**Crystals that contain zirconium: looking for a chosen formation energy**

We look for a crystal with a formation energy of -2.6024 eV/atom, give or take 0.1000 eV/atom, among 8 crystals that contain zirconium. The formation energy is computed for one candidate after another, with PBEsol in GPAW 26.7.0. The following table gives the known mean atomic mass of each candidate.

```
candidate          mean atomic mass (u)
Zr2HfNbO8 (Pmm2)                     48
ZrIrSi2 (Pmc2_1)                     85
ZrHf2Pb3O9 (Cm)                      81
ZrHf2WC4 (C2/m)                      85
ZrHf2O6 (C222)                       60
ZrTiS4 (P-4m2)                       45
Zr2HfPb3S9 (Cmmm)                    85
SrZr2SnO6 (Pmm2)                     48
```

To pick the next candidate, it helps that in earlier results for crystals that contain zirconium, those with a higher mean atomic mass mostly had a higher formation energy. First up is ZrHf2WC4, with a formation energy of -0.7485 eV/atom. Being too high, this points towards a lower mean atomic mass. The candidate Zr2HfNbO8, with a mean atomic mass of 48 u, gives -3.2463 eV/atom. Following a straight line through the two latest results, we aim for a mean atomic mass of about 58 u. That points to ZrHf2O6 (60 u), which gives -3.1473 eV/atom. That is too low, so a crystal with a higher mean atomic mass is next: ZrHf2Pb3O9, whose mean atomic mass is 81 u. It gives -2.5579 eV/atom. This crystal meets the requirement, which finishes the search after four runs.